For NiPdRu6Si4 (Pm), the task is to tune the biaxial strain in the (001) plane until the volume per atom is 13.07 Å³, within 0.01 Å³. Each setting is calculated with PBE in VASP 6.6.1. Only the settings -2.25, -1.5, -0.75 and 0 % are available for runs.

The first run, at 0 %, gives 13.16 Å³. Our current value was too high. Physics helps here: stretching a crystal usually gives it more volume. That fixes the side of the next setting, -1.5 %, and the run there gave 12.99 Å³.

A straight line through the last two runs reaches the target at about -0.79 %. The nearest setting available is -0.75 %, and it gives 13.07 Å³. That result falls inside the tolerance, and the search ends after three runs.